For Al3InO6 (R3), we ask which share of Al replaced by Ga gives a transverse speed of sound of 3.40 km/s, with a tolerance of 0.06 km/s, and answer it with SevenNet-l3i5 runs in SevenNet 0.13.0. Runs can be performed at 0, 33.3, 66.7 and 100 %, but not at any intermediate setting.

Our first run is at 66.7 % and gives 3.69 km/s. This is too high, and one run does not show which way to go, so we try 100 %, which gives 3.37 km/s. This meets the target: at 100 %, the result is 3.37 km/s, after two runs. By interpolation, the setting for exactly 3.40 km/s is close to 96.9 %.